For TaWSe2S2 (P-6m2), we seek the biaxial strain in the (0001) plane at which the density equals 8.38 g/cm³ within 0.03 g/cm³, using r2SCAN+D3(BJ) calculations in GPAW 26.7.0. For reference, the available settings are -1.5, 0, +1.5 and +3 %, and no others.

We begin at +1.5 %, which gives 7.96 g/cm³. So far the result is too low, and stretching a crystal usually lowers its density. The search therefore continues with −1.5 %, and the value becomes 8.37 g/cm³. The result meets the target within the tolerance, which ends the search after two runs.